This entry records a search among 8 crystals of space group I4/mmm that contain sulfur for one with a volume per atom of 20.86 Å³, to within 0.30 Å³. Candidates are calculated one after another using r2SCAN+rVV10 in the unnamed code.

As a guide, the mean atomic mass of each candidate is tabulated below.

| candidate | mean atomic mass (u) |
|---|---|
| Zr2CS2 | 52 |
| Hg3TeS2 | 132 |
| Sn3TeS2 | 91 |
| Ge3TeS2 | 68 |
| Pb3TeS2 | 136 |
| Pb3SeS2 | 127 |
| SnPb4S5 | 111 |
| Hf2CS2 | 87 |

For crystals of space group I4/mmm that contain sulfur, previous results indicate that the volume per atom is mostly larger when the mean atomic mass is higher. This is used to order the candidates. The first calculation, for Pb3TeS2, yielded 29.07 Å³. As the value is too high, the search moved to a lower mean atomic mass, choosing Ge3TeS2 (68 u). The calculation gave 21.93 Å³. The straight line through the two latest results met the target at a mean atomic mass of about 58 u, and Zr2CS2, at 52 u, was the nearest candidate left. It gave 20.84 Å³. This identifies the crystal in question, and no further candidates were examined.